### Picking a crystal by density from crystals of two elements

Among 12 crystals of two elements, I want the one whose density comes to 13.23 g/cm³ within 0.50 g/cm³. The density is calculated with PBEsol+rVV10 in Quantum ESPRESSO 7.5, candidate by candidate.

Known mean atomic mass of each candidate:

| candidate | structure | mean atomic mass (u) |
|---|---|---|
| PtSe2 | CdI2 type | 117.67 |
| MoS2 | R3m | 53.36 |
| BN | zinc blende | 12.41 |
| AgAu | WC type | 152.42 |
| LiF | rock salt | 12.97 |
| NiPt | P4/mmm | 126.89 |
| TaRu | P4/mmm | 141.01 |
| MnPt3 | Cu3Au type | 160.04 |
| CuPd | R-3m | 84.98 |
| MgSe | zinc blende | 51.64 |
| TiAs | NiAs type | 61.39 |
| HfC | rock salt | 95.25 |

Earlier results for crystals of two elements show that those with a higher mean atomic mass mostly have a higher density. I use this to choose the next candidate.

Run 1 is BN, giving 3.53 g/cm³.

The result is too low. Next is CuPd, with a mean atomic mass of 84.98 u, which is higher. It gives 11.03 g/cm³.

A straight line through the last two results puts the target at a mean atomic mass of about 106.27 u. Of the candidates left, HfC is nearest (95.25 u), and it gives 13.10 g/cm³.

It matches 13.23 g/cm³ within the tolerance, so this is the crystal I wanted.